Here we search among 11 crystals of four elements for a crystal with a c-axis lattice thermal conductivity at 300 K of 22 W/(m K), give or take 1 W/(m K). Each candidate is calculated separately with PET-MAD-S 1.6 in UPET.

Before calculating anything, we collect the known mean atomic mass of every candidate in a table.

```
candidate,structure,mean atomic mass (u)
Al2GaIn2N5,R3m,42.34
Al2GaInN4,P-42m,36.82
Al2GaInSb4,P3m1,90.69
Cd2HgSeS2,I-4m2,94.75
Al2GaInP4,P3m1,45.30
In5SbAsP3,R3m,86.37
Ga3SbAsP,P3m1,72.80
Al2InAsP2,P3m1,50.94
GaIn2AsP2,I-4m2,72.71
Tl2CuAgTe4,I-4,136.32
AlGa5As2P4,P3m1,54.11
```

Earlier results for crystals of four elements show that those with a higher mean atomic mass mostly have a lower c-axis lattice thermal conductivity at 300 K, and we can use this to guide our choice.

Our first choice is GaIn2AsP2. Its c-axis lattice thermal conductivity at 300 K turns out to be 16 W/(m K). Since the result is too low, the next candidate should have a lower mean atomic mass. AlGa5As2P4, at 54.11 u, gives 19 W/(m K). To bring the value up toward the target, we pick a crystal with a lower mean atomic mass, namely Al2InAsP2 with 50.94 u. It yields 14 W/(m K). The result for Al2InAsP2 has moved away from the target, against our rule of thumb, which shows that the mean atomic mass is not all that matters. We continue the search from here. To bring the value up toward the target, we pick a crystal with a lower mean atomic mass, namely Al2GaIn2N5 with 42.34 u. It yields 27 W/(m K). From a linear estimate based on the last two results, the target lies at a mean atomic mass of about 45.65 u. Among those left, Al2GaInP4 is nearest (45.30 u) and gives 22 W/(m K). This crystal therefore meets the target of 22 W/(m K) within the tolerance, and the search stops after five runs.